I am looking for the shear strain between [1-100] and [11-20] at which the mean nearest-neighbour distance of Zr2HfSeS5 (P3m1) comes to 2.5518 Å (within 0.0020 Å), using PBE+D3(BJ) in VASP 6.6.1. Runs are possible only at 0, +2.25, +4.5 and +6.75 %, so the answer has to come from these settings.

My first calculation was at +6.75 %. The result is 2.5391 Å. First run: extreme setting, value too low. Remaining settings lie on one side. Run at +2.25 % gives 2.5548 Å. The runs at +2.25 % and +6.75 % lie on either side of the target. At +4.5 %, between the two, I get 2.5467 Å. The results for +2.25 % and +4.5 %, two neighbouring settings, bracket the target of 2.5518 Å, but both are outside the tolerance, so the search ends without a match. My closest result is 2.5548 Å, for +2.25 %. A straight line between the two results meets the target at about +3.1 %.